Calculations with PBE, carried out in VASP, are used to find the biaxial strain in the (001) plane that brings the mean nearest-neighbour distance of HfGa2Ag (P4/mmm) to 2.8932 Å, within 0.0006 Å. Of all possible settings, only -3, -1.5, 0, +1.5 and +3 % are covered by calculations.

At 0 %, the starting point, the result is 2.8916 Å.

The value so far is too low. Since stretching a crystal usually moves its atoms apart, the next setting is +1.5 %, on the side this points to. It gives 2.8945 Å.

No setting meets the target. Neighbouring settings 0 % and +1.5 % give results on either side of 2.8932 Å, both outside the tolerance. Of the two, +1.5 % comes closest with 2.8945 Å, and a linear interpolation places the target at about +0.8 %.